Looking for the strain along [010] under uniaxial stress that gives CdHgBr2Cl2 (P2_1/m) an energy above the undeformed crystal of 0.89 meV/atom (within 0.05 meV/atom). Using PBE+D3(BJ) in VASP. Settings are limited to -1.6, -0.8, +0.8 and +1.6 %. Other values cannot be run.

Initial setting +1.6 %. Got −0.15 meV/atom. The value from the first run was too low. That run was already at an end of the available settings. So the search moves to the one side left. Next is +0.8 %, with −0.02 meV/atom. Closer, still short. Further to −0.8 %. Result: 0.27 meV/atom. Good direction. Not enough. Tried −1.6 %: 0.89 meV/atom. Close enough to 0.89 meV/atom. Search done after four runs.